PBEsol calculations in VASP 6.6.1 locate the strain along [100] under uniaxial stress that gives Ta2NbSi3Ge3 (C2) a density of 9.20 g/cm³, within 0.01 g/cm³. The available runs cover 0, +0.5, +1 and +1.5 % and no settings in between.

A first calculation at 0 % returns 9.26 g/cm³. The current result is too high, and stretching a crystal usually lowers its density. The search therefore tries +1 % next and obtains 9.20 g/cm³. This lies within the tolerance around the target of 9.20 g/cm³, so the search stops after two runs.